Strain along [0001] under uniaxial stress as a handle on the volume per atom of Al3AsP2 (P3m1)

I looked for the strain along [0001] under uniaxial stress that brings the volume per atom of Al3AsP2 (P3m1) to 21.137 Å³, within 0.010 Å³, using PBEsol in VASP 6.6.1. Keep in mind that runs are only possible at -1, -0.5, 0, +0.5 and +1 %, so the answer has to be one of those settings.

The first setting tried is 0 %, which gives 21.254 Å³.
As the value is too high and stretching a crystal usually gives it more volume, the search shifts to -1 %. That run gave 21.135 Å³.
That's within the tolerance, so the search is done.